To find a crystal among 16 crystals of space group R3 whose transverse speed of sound equals 3.515 km/s within 0.080 km/s, we calculated the transverse speed of sound candidate by candidate using PET-OMat-S in UPET. The mean atomic mass of each candidate is already known and is listed in the following table.

| candidate | mean atomic mass (u) |
|---|---|
| LaAlFe2O6 | 37.36 |
| In8AsN7 | 68.22 |
| Ta3Co3RuGe | 111.67 |
| Zr3Nb3SnSb | 99.11 |
| NaLiHfWO6 | 48.83 |
| AlFeBi2O6 | 59.68 |
| Al4CoPt3 | 94.01 |
| Al4NiAg3 | 61.28 |
| LiHf2FeO6 | 51.58 |
| Sc2Ga3InN6 | 41.50 |
| Fe4Te3S5 | 63.87 |
| HfZnFe2O6 | 45.16 |
| CoAuSn2 | 123.33 |
| Y3Au3SeS5 | 91.41 |
| AlGa2As3 | 65.20 |
| MnRu3Ge4 | 81.08 |

Since earlier results for crystals of space group R3 show that a lower transverse speed of sound is mostly found where the mean atomic mass is higher, the search was directed accordingly. The initial calculation, for In8AsN7, gives 2.563 km/s. This is below the target, so we turned to a crystal with a lower mean atomic mass, namely LaAlFe2O6 (37.36 u), which gives 3.495 km/s. With agreement within the tolerance, this crystal is the one sought, found after two runs.